# Controlling the maximum zone-centre phonon frequency without LO shift of LiAgCl2 (Pmn2_1) with the biaxial strain in the (001) plane

Using the unnamed code with PBE, we search for the biaxial strain in the (001) plane at which the maximum zone-centre phonon frequency without LO shift of LiAgCl2 (Pmn2_1) equals 318 cm⁻¹ to within 1 cm⁻¹. For this question, results are available only for -1, -0.5, 0, +0.5 and +1 %.

Our starting point is 0 %. There the result is 324 cm⁻¹. This is too high, and a single run does not tell us which way to go, so we make a second run at +0.5 %. It gives 321 cm⁻¹. A straight line through the last two runs reaches the target at about +1.00 %. The nearest setting available is +1 %, which gives 318 cm⁻¹. Since this falls within the tolerance, the search ends after three runs.